For Si3Sn (P3m1), the pressure is sought at which the maximum zone-centre phonon frequency without LO shift comes to 469.4 cm⁻¹ (within 0.8 cm⁻¹). Calculations with PBEsol in VASP were used for this. Only a fixed set of settings can be used for the runs, namely 0, 1, 2 and 3 GPa.

Starting at 3 GPa, the result is 475.3 cm⁻¹.
2 GPa was taken next, giving 469.7 cm⁻¹. This follows because the first run, made at an extreme setting, was too high, so only settings on one side were left.
The result is close enough to the target of 469.4 cm⁻¹, and two runs were needed in total.